# Films that contain aluminium: selecting by work function

Target: a work function of 4.568 eV, within 0.040 eV. Candidates: 13 films that contain aluminium. Method: PBE in VASP, one calculation at a time. The table lists the mean nearest-neighbour distance of each candidate. The values come from earlier calculations.

| candidate | crystal structure | film | mean nearest-neighbour distance (Å) |
|---|---|---|---|
| TiAl(11-20) | WC type | 8.6 Å | 2.7380 |
| TaAl(10-10) | R-3m | 5.9 Å | 2.7429 |
| AlNi2Sb(110) | Pmm2 | 7.2 Å | 2.4465 |
| AlFeCo2(110) | P4/mmm | 4.0 Å | 2.3913 |
| AlNi(110) | – | 12 Å, Al at the surface | 2.4744 |
| AlCu(001) | Pmmn | 5.2 Å | 2.5602 |
| TiAlPdAs(100) | Pmn2_1 | 9.0 Å | 2.5051 |
| VAlCoCu(110) | P4mm | 7.8 Å | 2.3959 |
| AlIn2As3(001) | – | 8 Å, In at the surface | 2.6519 |
| LiAl3(100) | I4/mmm | 8.1 Å | 2.7790 |
| Al2NiAg(010) | C2/m | 4.3 Å | 2.5490 |
| AlNiPdBi(100) | Pmn2_1 | 6.3 Å | 2.5147 |
| Mn3Al3Ir2(0001) | – | 8 Å, Al at the surface | 2.4842 |

Among films that contain aluminium, earlier results link the two properties. When the mean nearest-neighbour distance is larger, the work function is mostly smaller. The choice follows this.

The first candidate is LiAl3(100). Its work function comes out at 3.987 eV. Since the result is too low, the next candidate has a smaller mean nearest-neighbour distance. This is AlCu(001), with 2.5602 Å. Its result: 3.771 eV. For AlCu(001) the value went the wrong way. The rule of thumb failed here. The mean nearest-neighbour distance is not the only factor. The search continues. Since the result is too low, the next candidate has a smaller mean nearest-neighbour distance. This is VAlCoCu(110), with 2.3959 Å. Its result: 4.588 eV. The result is within the tolerance. The search ends with this crystal.